Finding the biaxial strain in the (001) plane that gives AlPS4 (I222) a chosen volume per atom

Let's find the biaxial strain in the (001) plane at which the volume per atom of AlPS4 (I222) hits 24.18 Å³, within 0.03 Å³. We use VASP 6.6.1 with rev-vdW-DF2 for each run. Keep in mind that runs are possible only at 0, +0.8, +1.6 and +2.4 %, and at no other setting.

A first run at 0 % gives 24.09 Å³.

The result is too low. It helps to recall that stretching a crystal usually gives it more volume. Following that, we try +1.6 %, which gives 24.38 Å³.

Putting a straight line through the last two results puts the target at roughly +0.50 %. The closest setting is +0.8 %, and there we get 24.24 Å³.

There is no setting left to try. Between 0 % and +0.8 %, which are neighbours, the result passes 24.18 Å³, but both runs fall outside the tolerance. We report +0.8 % as the closest, with 24.24 Å³, and note that a straight line between the two results gives about +0.48 %.